We now ask at which share of As replaced by P the lattice parameter b of Al2B2SbAs3 (Cm) reaches 6.5221 Å, to within 0.0080 Å, and we answer this with calculations using PBEsol in VASP. The calculations, however, can be carried out only at 0, 16.7, 66.7, 83.3 and 100 %, so any answer has to come from among these settings.

We begin at 100 %, where the calculation yields 6.3700 Å. A value that is too low at an end of the range tells us which way to go, since settings exist on one side only. The next step is 83.3 %, and this run gives 6.3951 Å. We are moving in the right direction but have not gone far enough. Continuing to 66.7 %, we obtain 6.4351 Å. A linear estimate from the last two runs places the target near 31 %. The nearest setting we can use is 16.7 %, and there the calculation gives 6.4925 Å. The last step went in the right direction but not far enough, so we move further on, to 0 %. It gives 6.5242 Å. Since this is within the tolerance of the target, the search ends at this point. Between the runs, interpolation puts the point of exactly 6.5221 Å near 1.1 %.